Which pressure gives Cu4SiCO6 (C2) a mean nearest-neighbour distance of 1.6063 Å, within 0.0010 Å? Runs with RPBE in SIESTA 5.4.2 are used to find it. Runs are available only at 0, 2, 4 and 8 GPa.

The first run, at 4 GPa, gives 1.6135 Å. The last result was too high. The next setting was chosen on the side indicated by a known effect. That effect is that pressure usually brings the atoms closer together. With 8 GPa, the value is 1.6064 Å. The search finished after two runs. The last result is within the tolerance.